Finding the strain along [001] under uniaxial stress that gives Na3Ag2F5 (Immm) a chosen uniaxial stress

Using VASP 6.6.1 with PBE, we search for the strain along [001] under uniaxial stress at which Na3Ag2F5 (Immm) reaches a uniaxial stress of −0.94 GPa, within 0.09 GPa. Calculations are available only at the following settings: -2, -1, +1 and +2 %.

The search begins at +1 %, where the result is 0.46 GPa. The value so far is too high. Since more stretching needs more tensile stress, the next setting should lie on the side this indicates, so we try −2 %. It gives −0.94 GPa. The result lies within the tolerance, so no further runs are needed.